## Determination of the biaxial strain in the (100) plane at which AlFe2B2 (Cmmm) attains a given in-plane stress

Calculations with SevenNet-l3i5 in SevenNet 0.13.0 are used to determine the biaxial strain in the (100) plane at which the in-plane stress of AlFe2B2 (Cmmm) equals 1.6 GPa, within 0.2 GPa. The settings at which a calculation may be performed are restricted to -1, -0.5, +0.5 and +1 %.

A first run is made at +0.5 %, and a value of 0.8 GPa is obtained. It is known that more stretching needs more tensile stress. With the current value too low, the setting is therefore moved to +1 %, and 1.6 GPa is obtained. The target of 1.6 GPa is thus met within the tolerance, and the search is complete after two runs.